For AuCl3 (P2_1/c), we searched for the pressure that brings the band gap to 1.78 eV, allowing a deviation of 0.02 eV, using mBJ as implemented in VASP 6.6.1. Before the calculations reported here, each structure was relaxed with r2SCAN+D3(BJ). Runs are available at 0, 2, 4 and 8 GPa and at no other settings.

Beginning at 0 GPa, we find 1.87 eV. Because the first run was already at a limit of the range and came out too high, the remaining choices all fall on one side. 2 GPa was next in line and produced 1.78 eV. This is close enough to 1.78 eV to satisfy the tolerance, and the search stops at this point.